Calculations with PBEsol in VASP are used to find, among 14 sulfur-doped crystals, a crystal whose substitution energy equals 3.589 eV to within 0.100 eV. Only one candidate is calculated at a time.

Earlier calculations provide the change in volume per atom of every candidate, as summarised in the table below.

```
candidate	crystal structure	defect	change in volume (%)
TaNb4N5	P-6m2	S-doped, cell of 40 atoms	2.119
TiN	rock salt	S-doped, cell of 32 atoms	3.747
Ta2W3CN4	P-6m2	S-doped, cell of 40 atoms	1.608
Nb2PC	P6_3/mmc	S-doped, cell of 32 atoms	0.020
MoB2	P6/mmm	S-doped, cell of 24 atoms	10.732
ZrHfTiN3	Imm2	S-doped, cell of 30 atoms	3.308
In3AsP2	I-4m2	S-doped, cell of 30 atoms	0.394
Sc3Te3N	P-62m	S-doped, cell of 28 atoms	1.693
Al2GaAs2P	P3m1	S-doped, cell of 24 atoms	-1.269
In3AsPN	P3m1	S-doped, cell of 24 atoms	0.371
Cd4TeSe3	Cm	S-doped, cell of 32 atoms	-0.769
WP	I4_1md	S-doped, cell of 36 atoms	-0.031
Zr2HfTiN2	Amm2	S-doped, cell of 24 atoms	3.580
Al3SbAs2	Imm2	S-doped, cell of 30 atoms	-2.569
```

In earlier results for sulfur-doped crystals, the change in volume per atom and the substitution energy mostly increase together. This relation, limited to sulfur-doped crystals, served as a guide in the search.

The first candidate is S-doped In3AsP2, for which a substitution energy of 0.028 eV is obtained. A crystal with a larger change in volume per atom is required because the result lies below the target. S-doped MoB2, with a change in volume per atom of 10.732 %, is calculated next and gives 3.525 eV. This crystal is thus the one sought, and no further candidates were calculated. In total, two runs were made.